Finding a target band gap among crystals with the spinel structure

We now ask which of 9 crystals with the spinel structure has a band gap of 2.496 eV, within 0.200 eV. The band gap is calculated with LDA in CP2K, one candidate at a time. For reference, we list the mean nearest-neighbour distance of each candidate. These values come from earlier calculations.

| candidate | mean nearest-neighbour distance (Å) |
|---|---|
| Y2CdS4 | 2.571 |
| Mg2SiO4 | 1.773 |
| In2CuS4 | 2.349 |
| ZnAl2O4 | 1.902 |
| ZnAl2S4 | 2.323 |
| In2CdS4 | 2.539 |
| MgAl2O4 | 1.908 |
| ZnAl2Se4 | 2.458 |
| MgSc2O4 | 2.038 |

Earlier results for crystals with the spinel structure show that those with a larger mean nearest-neighbour distance mostly have a smaller band gap. We use this to guide the choice of candidates. The first candidate is Mg2SiO4, and its band gap comes out as 5.153 eV. Since the value is too high, the next candidate should have a larger mean nearest-neighbour distance. We take ZnAl2S4, with 2.323 Å, which gives 2.284 eV. The result is below the target. We therefore choose a candidate with a smaller mean nearest-neighbour distance, namely MgSc2O4 at 2.038 Å, and obtain 3.890 eV. At this point the search has found no crystal that fits. The wanted mean nearest-neighbour distance should lie between 2.038 Å and 2.323 Å, as the results and the guiding rule indicate, and no candidate left to try lies in that range. Across three runs, the closest value was 2.284 eV, for ZnAl2S4.